**Finding the biaxial strain in the (001) plane that gives Al2GaIn2Sb5 (Cm) a chosen mean nearest-neighbour distance**

At which biaxial strain in the (001) plane does the mean nearest-neighbour distance of Al2GaIn2Sb5 (Cm) reach 2.6709 Å, within 0.0020 Å? Calculations with PBEsol in GPAW answer this. Calculations are available only at the following settings: -4.5, -3, -1.5 and 0 %.

Our starting point is 0 %, which gives 2.6852 Å.

The value so far is too high. Since stretching a crystal usually moves its atoms apart, the next setting should lie on the side this indicates, so we try -1.5 %. It gives 2.6700 Å.

With this, the target of 2.6709 Å is met within the tolerance, and the search is complete.

For exactly 2.6709 Å, interpolation between the runs gives about -1.41 %.